Among 14 crystals that contain aluminium, we seek a band gap of 5.790 eV, within 0.200 eV. Each trial is one r2SCAN calculation in VASP. The geometries come from an earlier relaxation with another method, PBEsol. For each candidate, the mean atomic mass is given:

| candidate | structure | mean atomic mass (u) |
|---|---|---|
| La2ScAlO6 | P-6m2 | 44.58 |
| YScAl4N6 | Pm | 27.15 |
| Sc3AlN4 | Cmmm | 27.23 |
| Al4Pt | Ccce | 60.60 |
| AlCuSb2P2 | C2 | 66.00 |
| AlMoB | Cmcm | 44.58 |
| GaAl3N4 | P3m1 | 25.84 |
| Sc6AlN7 | R-3m | 28.20 |
| Al3GaO6 | R3 | 24.67 |
| Al2CuAu | P2/m | 78.62 |
| La2MnAlSe6 | P4/mmm | 83.36 |
| Al4GaSb4P | R3m | 69.57 |
| AlB3Sb4 | P-43m | 68.31 |
| Y3AlN4 | P-43m | 43.72 |

Earlier results for crystals that contain aluminium show mean atomic mass and band gap mostly moving in opposite directions: a higher mean atomic mass, a smaller band gap. The next candidate is chosen accordingly.

The first candidate is Al4Pt, with a band gap of 0.000 eV.

The result is below the target, so we move to a lower mean atomic mass and take Al3GaO6, at 24.67 u. Result: 5.652 eV.

The search ends here: this crystal is the one sought, after two runs.